### Minimum direct gap across crystals of space group R3: a search for a target value

We search among 11 crystals of space group R3 for one with a minimum direct gap of 3.10 eV within 0.20 eV, computing one candidate at a time with r2SCAN in VASP.

For each candidate, the volume per atom is known from earlier calculations. The table lists these values.

| candidate | volume per atom (Å³) |
|---|---|
| AlGa5N6 | 11.256 |
| Sc2GaInSe6 | 24.196 |
| AlGa2InO6 | 10.053 |
| Cd3Se2S | 27.727 |
| AlFe2BiO6 | 10.955 |
| LuAl3O6 | 9.519 |
| Ge7Te6Se | 27.421 |
| Sc3GaO6 | 11.247 |
| LuAlGa2O6 | 10.332 |
| NaLiNb2O6 | 11.349 |
| ScGa2InO6 | 10.881 |

Among crystals of space group R3, a larger volume per atom has mostly gone together with a smaller minimum direct gap in earlier results, and the search makes use of this.

We begin with Cd3Se2S and find 1.19 eV. This is too low, so we take a crystal with a smaller volume per atom next: Sc2GaInSe6, whose volume per atom is 24.196 Å³. It gives 1.32 eV. Too low. Next comes NaLiNb2O6, with a smaller volume per atom of 11.349 Å³. We obtain 3.76 eV. We end the search after three runs with no crystal found. Applied to the values obtained, the rule that guides the search requires a volume per atom between 11.349 Å³ and 24.196 Å³. All untried candidates lie outside this window. The closest value is NaLiNb2O6's, 3.76 eV.